You wanted to know at which biaxial strain in the (0001) plane Ga5In3Te3Se5 (P3m1) has a volume per atom of 27.34 Å³, to within 0.10 Å³. I ran PBE+D3(BJ) in VASP at several settings to find out. Only -3, -1.5, 0, +1.5 and +3 % are available as settings for these runs.

First I tried 0 % and got 28.21 Å³. With the current value too high, and given that stretching a crystal usually gives it more volume, the sensible next step was -1.5 %. It produced 27.63 Å³.

Still short of the target after a step the right way, I tried -3 %, which gave 27.03 Å³. Neither of the adjacent settings -3 % and -1.5 % gets within the tolerance, although 27.34 Å³ lies between what they give. The best of them is -1.5 %, with 27.63 Å³. By linear interpolation the target would be reached at about -2.2 %, which is not one of the available settings.

For reference, here are all of these runs in a table, in the order they were done.

```
strain (%)	volume per atom (Å³)
0	28.21
-1.5	27.63
-3	27.03
```